**The biaxial strain in the (0001) plane at which InGaZnO4 (R3m) attains a given volume per atom**

The task is to find the biaxial strain in the (0001) plane that brings the volume per atom of InGaZnO4 (R3m) to 12.09 Å³, within 0.02 Å³, with PBE calculations in the unnamed plane-wave code. Calculations are available only at -1.5, -0.75, 0, +0.75 and +1.5 %.

The initial run at 0 % yields 12.13 Å³. The result is too high, and because stretching a crystal usually gives it more volume, the search moves to -0.75 %, where the value is 12.03 Å³. Between the neighbouring settings -0.75 % and 0 % the value passes through the target of 12.09 Å³, but neither result is within the tolerance. Of the two, 0 % comes closest, with 12.13 Å³. Interpolating linearly, the target would be reached near -0.30 %.